Which of these 10 crystals of space group P-1 has a formation energy of -1.89 eV/atom, within 0.06 eV/atom? The formation energy is calculated with PBEsol in VASP, one candidate at a time.

The table below lists the volume per atom of each candidate, as found in earlier calculations.

\begin{tabular}{lr}
\hline
candidate & volume per atom (Å³) \\
\hline
FeCuPt2F12 & 12.8 \\
Ca4Zr3HfTe12 & 29.8 \\
HfSi2GeO8 & 9.3 \\
AlAgPt2F12 & 13.3 \\
AlCuPt2F12 & 12.4 \\
Ca2MgSb2H4O10 & 11.4 \\
AlAuPt2F12 & 13.3 \\
ZnAl3In & 18.0 \\
YNbO4 & 12.2 \\
ZnGe2O5 & 10.5 \\
\hline
\end{tabular}

The choice is guided by earlier results for crystals of space group P-1, where the formation energy is mostly higher when the volume per atom is larger.

1. First up is YNbO4. Its formation energy comes out at -3.26 eV/atom.
2. Since that is too low, we pick AlAgPt2F12, whose volume per atom is larger at 13.3 Å³. Its result is -1.82 eV/atom.
3. That is too high, so next comes a crystal with a smaller volume per atom: FeCuPt2F12, at 12.8 Å³. It gives -1.53 eV/atom.
4. FeCuPt2F12 didn't behave as the rule of thumb suggests, and the result drifted from the target. Other factors besides the volume per atom matter here, and we keep going. Since that is too high, we pick AlCuPt2F12, whose volume per atom is smaller at 12.4 Å³. Its result is -1.86 eV/atom.

This is the crystal the search was after, found after four runs.